Question: which of 10 crystals of three elements reaches a Debye temperature of 586 K, within 10 K? Candidates are taken one by one and calculated with PBE in VASP. The volume per atom of each candidate is known from earlier calculations:

| candidate | volume per atom (Å³) |
|---|---|
| AlIn4As5 (Cm) | 28.407 |
| YInN2 (I4_1/amd) | 13.978 |
| ZnHg2Te3 (Imm2) | 34.237 |
| Ba3CaCl8 (Pm-3m) | 31.392 |
| TaMoN2 (Pmm2) | 10.584 |
| AlCoAg (P3m1) | 14.521 |
| In2SeS2 (C2) | 24.192 |
| TaCo2Ru (P4/mmm) | 12.982 |
| GaAgO2 (P3m1) | 13.963 |
| InFeCo2 (Heusler) | 13.331 |

To choose among the candidates, we use what earlier results show for crystals of three elements: a larger volume per atom mostly comes with a lower Debye temperature.

We start with AlCoAg. Its Debye temperature comes out as 311 K.

That is below the target, so the next candidate has a smaller volume per atom: TaMoN2, at 10.584 Å³. It gives 589 K.

This crystal is the one that was looked for, so the search stops here.